Here the question is which of 9 crystals of space group P-4m2 that contain oxygen reaches a bulk modulus of 111.67 GPa, within 4.00 GPa. We answer it by calculating one candidate after another with SevenNet-0 in SevenNet. The following table reports the formation energy of each candidate as known from earlier calculations.

```
candidate       formation energy (eV/atom)
Zr2Hf2Si3GeO16                      −3.019
ZnCuO2                              −0.921
ZnCdO2                              −1.228
Zr2Hf2SiGe3O16                      −2.718
Rb3K3Ag2O2                          −0.582
MgCdO2                              −1.822
ZrHf2Si4SnO16                       −2.919
HfTaO4                              −2.954
ZrNbO4                              −2.813
```

Among crystals of space group P-4m2 that contain oxygen, a higher formation energy mostly goes with a lower bulk modulus, as earlier results show. The search uses this to pick candidates.

First in line is ZrNbO4, with a calculated bulk modulus of 137.88 GPa. To bring the result down, the next candidate is Zr2Hf2SiGe3O16, whose formation energy of −2.718 eV/atom is higher. It gives 195.09 GPa. Against expectation, Zr2Hf2SiGe3O16 lands further from the target. The formation energy alone does not govern the result, so we keep searching. To bring the result down, the next candidate is ZnCdO2, whose formation energy of −1.228 eV/atom is higher. It gives 112.59 GPa. This matches the target of 111.67 GPa, and the search stops after three runs.